# Search for a target formation energy among crystals that contain gallium

Calculations with PBEsol in VASP 6.6.1, made for one candidate at a time, are used to identify which of 11 crystals that contain gallium has a formation energy of -0.94 eV/atom, within 0.06 eV/atom.

Values of the volume per atom, taken from earlier calculations, are shown for every candidate in the table.

```
candidate             structure  volume per atom (Å³)
GaAgHg2S4                Pmn2_1                 23.15
Ga3Sb3As4P2                  Cm                 23.43
Y3Sc4GaN8                  Pmmm                 12.24
Ga4As2PN                  P-42m                 18.76
Sr3Ga3Si2GeH3                R3                 18.26
YGaO3          cubic perovskite                 10.90
GaIn3Te2S4                   Cm                 29.54
GaAuSnS4                    I-4                 22.83
GaPd                      P2_13                 14.53
Ga2In2SbP3                   Pm                 24.50
Ga2Pt8Te                 P4/mmm                 16.00
```

Guided by earlier results for crystals that contain gallium, in which a larger volume per atom mostly came with a higher formation energy, the search picks its candidates accordingly.

The search starts with Ga4As2PN, whose formation energy is found to be -0.22 eV/atom. Because the last result is too high, Y3Sc4GaN8 is chosen next for its smaller volume per atom, 12.24 Å³. It yields -1.67 eV/atom. A linear estimate puts the target at a volume per atom of about 15.52 Å³. Of the remaining crystals, Ga2Pt8Te is nearest, at 16.00 Å³, and it yields -0.34 eV/atom. From a straight line through the two latest points, a volume per atom of about 14.30 Å³ is expected to meet the target. Next comes GaPd, whose volume per atom of 14.53 Å³ is the closest available, with a result of -0.70 eV/atom. The search ended without a match. Based on the results gathered and the rule that guided the search, the wanted crystal was expected to have a volume per atom between 12.24 Å³ and 14.53 Å³, yet none of the untried candidates fell within that range. The closest result was that of GaPd, at -0.70 eV/atom.